We sought the share of Ca replaced by Mg at which the mean nearest-neighbour distance of CaS (rock salt) reached 2.774 Å to within 0.010 Å, using PET-MAD-S 1.6 calculations in UPET. The search was limited to the settings for which runs were possible, namely 0, 25, 50, 75 and 100 %.

A first run at 75 % gave 2.675 Å. The result fell short of the target. To find the direction, a second run followed at 50 %, which gave 2.739 Å. Following a straight line through the previous two runs to about 36 %, we ran at the nearest setting, 25 %, and obtained 2.800 Å. Between the neighbouring settings 25 % and 50 % the result passed the target of 2.774 Å, but both values were outside the tolerance. We therefore recorded 25 %, whose value of 2.800 Å was closest, and noted that a straight line between the two results reached the target at about 36 %.